In this exercise we ask at which biaxial strain in the (100) plane the strain normal to the plane of Al2Ni (C2/m) reaches −0.98 %, within 0.10 %. We answer the question with LDA calculations in VASP 6.6.1. For this task, the runs have been set up at -1.5, -0.75, +0.75 and +1.5 % and at no other settings.

As a starting point we take +0.75 %, and the result is −0.48 %.

Our current result is too high, and we know that a crystal that is stretched in a plane usually gets thinner across it. This tells us which side of the range to search, and the next run, with +1.5 %, gives −0.92 %. Since the value now falls within the tolerance, no further runs are needed, and the search finishes after two runs.